**Picking a candidate from point defects in crystals that contain indium by substitution energy**

We are looking among 10 point defects in crystals that contain indium for one with a substitution energy of 0.863 eV, give or take 0.100 eV. Candidates are calculated one by one with r2SCAN+D3(BJ) in the unnamed code. Here is the change in volume per atom of each candidate, taken from earlier calculations:

```
candidate,crystal structure,defect,change in volume (%)
InHg,R-3m,"Zn-doped, +2.4% biaxial strain in the (0001) plane, cell of 32 atoms",-0.561
In2Si2O7,Fd-3m,"As-doped, cell of 44 atoms",5.027
InB2N3,P3m1,"Zn-doped, cell of 48 atoms",-2.341
GaIn3Te2Se2,P3m1,"Pb-doped, cell of 32 atoms",1.077
Ga3In3Te4Se2,Cm,"As-doped, cell of 36 atoms",-2.585
InSbS,C2/m,"O-doped, cell of 36 atoms",-0.895
InS,Pnnm,"Cd-doped, cell of 32 atoms",-3.076
GaInAs2,P3m1,"Cd-doped, cell of 32 atoms",-0.380
In2Ag2Se3S,C2,"Sb-doped, cell of 32 atoms",1.906
In2SeS,R3m,"As-doped, cell of 32 atoms",0.222
```

Earlier work on point defects in crystals that contain indium gives a useful rule of thumb: larger change in volume per atom, mostly higher substitution energy. That is what steers the next pick.

1. Our first run is on O-doped InSbS, which gives −0.871 eV.
2. Since the value is too low, we try As-doped In2SeS, which has a larger change in volume per atom of 0.222 %. Result: 1.949 eV.
3. From the last two runs, a linear estimate suggests a change in volume per atom near −0.208 %. Cd-doped GaInAs2 is closest among the rest at −0.380 %, and it comes out at 0.800 eV.

The search is done, since this crystal is the match. Total: three runs.